We search 13 crystals that contain arsenic for a band gap of 0.348 eV, allowing a deviation of 0.050 eV. The calculations, one candidate at a time, use WC in FLEUR. All calculations start from structures that were relaxed with PBEsol in a previous step. For each candidate we already know the mean atomic mass, as listed below.

```
candidate           mean atomic mass (u)
InNi6As (P4/mmm)                    67.7
Ga3AsP2 (I-4m2)                     57.7
Ga2SbAs (P-4m2)                     84.0
GaInAsN (Pmm2)                      68.4
GaAs (zinc blende)                  72.3
Al3InAs2P2 (Pmm2)                   50.9
AlGa2InAs4 (P-42m)                  72.6
Al2AsP (P-4m2)                      40.0
ScAs (zinc blende)                  59.9
SrPt2As2 (P4/nmm)                  125.5
Al4As3P (P-4m2)                     45.5
Rb2VAsP (Immm)                      65.6
WAs2 (C2/m)                        111.2
```

For crystals that contain arsenic, earlier results suggest that a higher mean atomic mass mostly goes with a smaller band gap. This trend helps us decide which candidate to try next.

We start with Al4As3P, whose band gap comes out as 1.224 eV. Too high. A crystal with a higher mean atomic mass should bring us closer, so we try Ga2SbAs with 84.0 u, which gives 0.000 eV. From the last two results, a linear estimate gives a mean atomic mass of roughly 73.1 u. Among the candidates left, AlGa2InAs4 is nearest with 72.6 u. The result is 0.378 eV. With this result the search is over, because this crystal is the one being sought.